## Finding the biaxial strain in the (001) plane that gives Ni3RuSiGe3 (Pm) the desired in-plane stress

Calculations with PBE in VASP were used to determine at which biaxial strain in the (001) plane the in-plane stress of Ni3RuSiGe3 (Pm) comes to -3.01 GPa, within 0.60 GPa. Runs are available at -2.4, -1.2, +1.2 and +2.4 % and at no other settings, which means the setting in question can only be one of these.

A first calculation at +2.4 % yields 5.43 GPa. It is known that more stretching needs more tensile stress. With the current value too high, this pointed the search toward +1.2 %, and the run there gave 2.87 GPa. A straight line through the last two runs reaches the target at about -1.6 %, so the nearest available setting, -1.2 %, is taken next and gives -3.11 GPa. That is close enough to -3.01 GPa to fall within the tolerance, and no further runs were needed.